At which biaxial strain in the (0001) plane does the minimum optical phonon frequency of Fe2Si (P-3m1) reach 216.9 cm⁻¹, within 0.6 cm⁻¹? We answer this with PBEsol calculations in the unnamed plane-wave code. Only a fixed set of settings can be used. These are -0.5, 0, +0.5 and +1 %.

We begin with +0.5 % and obtain 220.8 cm⁻¹. Too high. With only one point, the direction is unclear. A run at +1 % gives 216.6 cm⁻¹. It is within the tolerance. So two runs were enough to reach the target.